**Search over share of Zn replaced by In for a set lattice parameter a in Zn4SeS3 (Pm)**

This brief seeks the share of Zn replaced by In that brings the lattice parameter a of Zn4SeS3 (Pm) to 6.6387 Å within 0.0200 Å, using PBEsol in VASP. Only the following settings can be calculated: 0, 6.25, 12.5 and 25 %.

A first run at 6.25 % yields 6.3585 Å. The result falls short of the target. To find the direction, a second run is made at 0 %, which gives 6.2918 Å.

That moved away from the target. Going the other way, to 12.5 %, gives 6.4303 Å. By a linear estimate the target lies at about 31.3 %. The nearest setting is 25 %, and it returns 6.6334 Å. That meets the target of 6.6387 Å within the tolerance, and the search stops after four runs.